## Finding the biaxial strain in the (0001) plane at which MgScGaO4 (R3m) reaches a given band gap

We seek the biaxial strain in the (0001) plane at which MgScGaO4 (R3m) has a band gap of 3.092 eV. A deviation of 0.010 eV is accepted. The band gap is calculated with LDA, using CP2K. A prior relaxation with PBEsol provided the crystal structures. Only the settings -1.6, -0.8, 0, +0.8 and +1.6 % can be computed. Values between them are not available.

The search starts at +1.6 %, which gives 3.041 eV. The value from the first run is too low. That run used the outermost setting, so nothing lies further in that direction. We therefore turn to 0 %, and obtain 3.141 eV.

A straight line through the last two runs reaches the target at about +0.78 %. The nearest available setting is +0.8 %. It gives 3.092 eV. This is within the tolerance. No further run is needed.